The aim is to find the pressure that brings the minimum direct gap of Al2Ga3Sb2As3 (I-4m2) to 0.38 eV, within a tolerance of 0.01 eV. The calculations are carried out with PBE in Quantum ESPRESSO 7.5. It should be recorded that runs were possible at 0, 1.5, 3 and 6 GPa and at no other settings.

A first calculation was made at 6 GPa. It gave 0.48 eV. Because the first run was made at the extreme setting and its result was too high, the search can proceed in one direction only. The run at 3 GPa followed and gave 0.37 eV. This result falls within the accepted tolerance around the target of 0.38 eV. No further setting was tested.